We are given 10 crystals of four elements and need one with a refractive index of 2.82, to within 0.02. Candidates are calculated one by one using PBEsol in Quantum ESPRESSO 7.5.

From earlier calculations we already have the minimum direct gap for every candidate:

```
candidate   structure  minimum direct gap (eV)
CaMg2AsP         P3m1                     1.96
CsKIBr           P4mm                     3.97
Sc2Al3InN6      P-3m1                     1.91
AlGa2BN4        P-42m                     2.88
Mg2ScSe3F       P-6m2                     1.50
Al2GaBN4         Pmm2                     2.93
ScAl2Ga3N6      P-4m2                     2.48
LiTaCu2Se4      P-42m                     1.93
Si3Ge2SnN8         C2                     2.47
AlGaB2N4         Amm2                     3.12
```

Earlier results for crystals of four elements show that those with a larger minimum direct gap mostly have a lower refractive index. This guides the choice of the next candidate.

A first calculation on Si3Ge2SnN8 returns 2.33.

Too low, then. Next is Mg2ScSe3F, whose minimum direct gap of 1.50 eV is smaller, and it yields 2.82.

Here we have found the crystal in question, and no further run is needed.